### Finding the pressure that gives Al2Cu2Ag2Au3 (P3m1) a chosen lattice parameter c

Using EAM in LAMMPS 22 Jul 2025, I searched for the pressure at which Al2Cu2Ag2Au3 (P3m1) has a lattice parameter c of 8.233 Å, with a tolerance of 0.008 Å. Only a fixed set of settings was available for the calculations, namely 0, 1.5, 3, 4.5 and 6 GPa, so the answer has to be one of these.

Starting at 0 GPa gives a value of 8.298 Å. It is known that pressure usually shortens the lattice parameters. As the result up to this point was too high, this pointed towards 1.5 GPa, which gave 8.256 Å. A linear estimate from the last two runs puts the target at roughly 2.3 GPa, so the next run was at 3 GPa, the closest setting available. It gives 8.215 Å. The search found no setting within the tolerance. The results for 1.5 GPa and 3 GPa, which are neighbours, lie on either side of the target of 8.233 Å. Of these, 3 GPa is closer, with 8.215 Å. By linear interpolation, the target would be reached at about 2.3 GPa.